The search concerns which of 9 crystals of three elements has a band gap of 2.6 eV to within 0.1 eV. Candidates are evaluated one by one using SCAN in VASP. Prior to these calculations, all structures were relaxed with PBE.

The mean atomic mass of each candidate, known beforehand, is listed below.

| candidate | structure | mean atomic mass (u) |
|---|---|---|
| ScGaN2 | R-3m | 36 |
| TiCu4W | F-43m | 81 |
| Rb4SnO4 | P-1 | 58 |
| CdRh2Pb3 | Fmm2 | 157 |
| Ga6InSb7 | R3m | 99 |
| SrAg4Bi2 | R-3m | 134 |
| CdCoO2 | Pmmm | 51 |
| La3ScO6 | R-3 | 56 |
| AlGa2As3 | P3m1 | 65 |

In previous results for crystals of three elements, the mean atomic mass and the band gap tend to move in opposite directions, so a higher mean atomic mass is taken to indicate a smaller band gap when candidates are selected. Calculation of the first candidate, La3ScO6, gives 4.5 eV. The value exceeds the target, so a candidate with a higher mean atomic mass is chosen. For TiCu4W (81 u), 0.0 eV is obtained. Linear estimation based on the last two results indicates a mean atomic mass of roughly 67 u. The candidate nearest to this, AlGa2As3 at 65 u, results in 0.7 eV. A lower mean atomic mass is sought next because the value is too low, and Rb4SnO4, with a mean atomic mass of 58 u, gives 2.6 eV. The target of 2.6 eV is thus met by this crystal, and no further candidates were examined.